For Li2Ni3SbO8 (R-3m) we seek the biaxial strain in the (0001) plane that brings its volume per atom to 10.45 Å³, allowing a tolerance of 0.03 Å³. The calculations are run with PBEsol in VASP 6.6.1. The calculations can be carried out only at the following settings: 0, +1.5, +3 and +4.5 %.

The opening run is made at +4.5 %, and it returns 10.66 Å³. Our value is too high at this stage. Since stretching a crystal usually gives it more volume, the next setting to try is +1.5 %, and it gives 10.27 Å³. The straight line through the last pair of points crosses the target at about +2.9 %, so the next run is at +3 %, the nearest setting. It yields 10.46 Å³. The value is now close enough to 10.45 Å³, and no further runs are needed.